Which biaxial strain in the (0001) plane yields a mean nearest-neighbour distance of 2.657 Å (within 0.003 Å) for CuW (R-3m)? We answer with PBEsol calculations in CP2K. Runs are possible at -2.25, -1.5, -0.75 and 0 %, and at no other setting.

The first run, at -1.5 %, gives 2.638 Å. We know that stretching a crystal usually moves its atoms apart. With the current value too low, this points to 0 %, which yields 2.678 Å. Through the last two results, a straight line hits the target near -0.79 %. At -0.75 %, the nearest setting we can use, we get 2.658 Å. That is close enough to the target 2.657 Å, and the search ends. It takes three runs in total.